The aim of this search is a refractive index of 2.30 within 0.03 among 14 crystals of space group C2/m. The refractive index of each candidate was calculated individually with PBEsol in the unnamed plane-wave code.

From earlier calculations, I have the following values of band gap for the candidates.

```
candidate   band gap (eV)
Zn2CdC3N6           2.085
Y2ScCu3O6           2.476
YNbO4               3.372
LaCS                1.340
Y2Si2S7             1.322
BaC2                2.010
TiO2                2.808
Ca2MgHg3O6          2.259
Y2ScAg3O6           2.424
Sr4GeSnO8           2.829
Ca5SeS4             2.023
Al2O3               4.543
MgP2O6              4.975
Y2ScAu3O6           2.277
```

To choose among the candidates, I relied on earlier results for crystals of space group C2/m: in these, the refractive index is mostly lower where the band gap is larger.

Starting with YNbO4, I obtain 2.08. To raise the result, I turned to Y2ScCu3O6, which has a smaller band gap of 2.476 eV. Its result is 2.32. That is within the tolerance of the target, and I stopped the search at this crystal.